SiSnC3 (R3m): finding the pressure that gives the wanted lattice parameter c

Aim: find the pressure at which SiSnC3 (R3m) has a lattice parameter c of 38.956 Å, within 0.030 Å. The runs use LDA in VASP. The set-up allows 0, 4, 8 and 12 GPa only, so any answer has to come from one of these.

First run at 8 GPa: 38.774 Å. Because pressure usually shortens the lattice parameters, and the current value is too low, 0 GPa is the setting to try next. It gives 39.170 Å.

By a linear estimate the target sits at about 4.3 GPa, so the next run is at the nearest available setting, 4 GPa. Result: 38.962 Å. That meets the target: 4 GPa, with 38.962 Å, after three runs in all.